Setting pressure so that Al4SbAsP2 (Pmm2) has the wanted lattice parameter b

Which pressure gives Al4SbAsP2 (Pmm2) a lattice parameter b of 8.005 Å, within 0.010 Å? Each run is a PET-OMat-S calculation in UPET 0.3.1. The available settings are 0, 1.5, 3 and 6 GPa, and no runs can be made at other values.

Starting at 0 GPa, the result is 8.115 Å.
So far the result is too high. Because pressure usually shortens the lattice parameters, the search moves to 1.5 GPa. The result there is 8.060 Å.
On a straight line through the last two runs, the target falls at about 3.0 GPa. The run at 3 GPa, closest to that, gives 8.010 Å.
This is within the tolerance, so the search ends.

All runs described above are listed below in the order in which they were made.

| pressure (GPa) | b (Å) |
|---|---|
| 0 | 8.115 |
| 1.5 | 8.060 |
| 3 | 8.010 |